I search for the strain along [001] under uniaxial stress that brings the mean nearest-neighbour distance of BaHf2PbO6 (Pmm2) to 2.1694 Å ± 0.0005 Å, calculating with SCAN in VASP. Available settings: 0, +0.8, +1.6 and +2.4 %. Calculations at other settings are not possible.

My first run is at +0.8 %. It gives 2.1678 Å. That is too low, and one run does not show which way to go, so I try 0 %. It gives 2.1704 Å. I stop here without a hit. The target, 2.1694 Å, falls between the results for the adjacent settings 0 % and +0.8 %, and neither result is close enough. I record 0 % as the closest, with 2.1704 Å, and a linear estimate of about +0.31 % for the point where 2.1694 Å would be reached.